My target is a minimum direct gap of 5.791 eV for ScTaO4 (Pc), with a tolerance of 0.060 eV. I vary the pressure and calculate each setting with PBE0 in VASP 6.6.1. The starting point was a set of structures relaxed earlier with PBEsol. My runs are restricted to 0, 3, 6 and 12 GPa.

At 0 GPa I get 5.363 eV. First run: extreme setting, value too low. Remaining settings lie on one side. Run at 3 GPa gives 5.474 eV.

From a straight line through the two most recent points, the target should be near 11.6 GPa. Running at 12 GPa, the closest available setting, gives 5.929 eV. The runs at 3 GPa and 12 GPa lie on either side of the target. At 6 GPa, between the two, I get 5.625 eV. The search stops here without success. Between the neighbouring settings 6 GPa and 12 GPa, the result passes the target of 5.791 eV, but neither of them comes within the tolerance. Of the two, 12 GPa is closer, giving 5.929 eV. Linear interpolation between their results puts the target at about 9.3 GPa.